Which of 9 crystals that contain zinc has a band gap of 1.02 eV, within 0.04 eV? We calculate the band gap with LDA in GPAW 26.7.0, one candidate at a time. The table below gives the mean nearest-neighbour distance for each candidate, taken from earlier calculations.

| candidate | mean nearest-neighbour distance (Å) |
|---|---|
| MgZnCd2 (Heusler) | 2.8597 |
| TiZn6W (P4/mmm) | 2.6602 |
| Zn8Cd2Te5Se4S (Pm) | 2.4539 |
| Zn2Ga2S5 (P-3m1) | 2.4101 |
| YZn (CsCl type) | 3.0060 |
| TiZnN2 (P3m1) | 1.9453 |
| Zn2SiSnO6 (R3) | 1.8496 |
| Sr3CaZn2N4 (Amm2) | 2.0559 |
| SrZnAsF (P4/nmm) | 2.4763 |

For crystals that contain zinc, earlier results point to an opposite trend: a larger mean nearest-neighbour distance mostly means a smaller band gap. That trend guides our choice.

The search opens with YZn, whose calculated band gap is 0.00 eV.

That is too low, so next we take a crystal with a smaller mean nearest-neighbour distance: SrZnAsF, whose mean nearest-neighbour distance is 2.4763 Å. It gives 0.63 eV.

A linear estimate from the last two results suggests a mean nearest-neighbour distance of roughly 2.1484 Å. Sr3CaZn2N4, with 2.0559 Å, is the nearest candidate left, and its result is 0.85 eV.

Too low. The next candidate should have a smaller mean nearest-neighbour distance, so we pick TiZnN2, with 1.9453 Å, and get 0.99 eV.

That makes this crystal the one we wanted, and the search is done.